# The biaxial strain in the (001) plane at which WO3 (ReO3 type) reaches the wanted volume per atom

To find the biaxial strain in the (001) plane that gives WO3 (ReO3 type) a volume per atom of 13.811 Å³ (within 0.030 Å³), I ran VASP with r2SCAN at several settings. The calculations can only be done at -1, -0.5, 0, +0.5 and +1 %, so those are the values to pick from.

The first run, at +0.5 %, gave 13.930 Å³. The value is too high. From physics, stretching a crystal usually gives it more volume. So the next run uses 0 %. The result is 13.802 Å³.

This lies within the tolerance of the target. The search took two runs. Interpolating between runs, exactly 13.811 Å³ would be reached at about +0.035 %.